Which pressure puts the band gap of CdAs2O6 (P-31m) at 2.051 eV, within 0.010 eV? Calculations with LDA in GPAW settle it. All structures had been relaxed with PBEsol before these runs. Runs are only available at 0, 1.5, 3 and 6 GPa.

First run at 0 GPa, result 1.918 eV. 1.5 GPa comes next, because the first run sat at the limit of the settings and fell short, leaving only one side. It gives 1.985 eV. A straight line through the last two runs reaches the target at about 3.0 GPa. The nearest available setting is 3 GPa, which gives 2.047 eV. That meets the target of 2.051 eV within the tolerance, so no further runs are needed.